Finding the share of Hf replaced by Zr that gives HfN (rock salt) a target volume per atom

This workflow looks for the share of Hf replaced by Zr that brings the volume per atom of HfN (rock salt) to 11.554 Å³, with a tolerance of 0.020 Å³. The calculations use PET-OMAD-S in UPET. Calculations are possible at 0, 25, 50, 75 and 100 %. Settings in between these values are not covered.

A first run is made at 100 %. It gives 11.778 Å³.

With the first run at the edge of the available settings already too high, the search can only continue in one direction. It proceeds to 75 %, where the result is 11.668 Å³.

The last two results define a straight line that reaches the target at about 49 %. Since the closest setting available is 50 %, the next run uses it and gives 11.565 Å³.

That is close enough to the target of 11.554 Å³, and the search stops after three runs.